Target: a density of states near the Fermi level of 0.28 states/eV per atom for HfTiN2 (P-6m2), to within 0.01 states/eV per atom. Variable: share of Ti replaced by Mo. Calculations: LDA, VASP. Calculations are available only at 0, 33.3, 66.7 and 100 %.

An initial calculation at 33.3 % gives 0.35 states/eV per atom.

This is too high. The direction of the dependence is not yet known, so a second run is made at 0 %. It gives 0.28 states/eV per atom.

The deviation from the target 0.28 states/eV per atom is within the tolerance, so the search stops here.